## Finding the strain along [001] under uniaxial stress that gives LiBiTeSe (Pmn2_1) the wanted band gap

Goal: the strain along [001] under uniaxial stress that brings the band gap of LiBiTeSe (Pmn2_1) to 1.87 eV, within 0.02 eV. Each run is a calculation with GLLB-SC in GPAW 26.7.0. The structures used here come from earlier relaxations with PBEsol. The calculations can be set up at 0, +1, +2 and +3 %, and at no other settings.

The run at +2 % comes out at 1.79 eV.

That is lower than wanted. A second run at +3 %, to find the direction, gives 1.86 eV.

The target is reached at +3 %, where the value is 1.86 eV. In total, two runs were made.